### Biaxial strain in the (0001) plane and the band gap of Y2Se2S (P-6m2)

The biaxial strain in the (0001) plane required for Y2Se2S (P-6m2) to have a band gap of 1.836 eV, within a tolerance of 0.006 eV, is found through a series of HSE06@PBE calculations in GPAW 26.7.0. The crystal structures were relaxed beforehand with PBEsol. Calculations are available only at the settings -1, 0, +1 and +2 %.

The search begins at 0 %, where the result is 1.821 eV. The value is below the target, but one result cannot show how the setting should change. A second run at +1 % gives 1.853 eV. No setting in the available range achieves the target of 1.836 eV within the tolerance. The results for 0 % and +1 %, which are neighbours, lie on either side of it. The nearer of the two is 0 %, at 1.821 eV, and a straight line through both results crosses the target at approximately +0.5 %.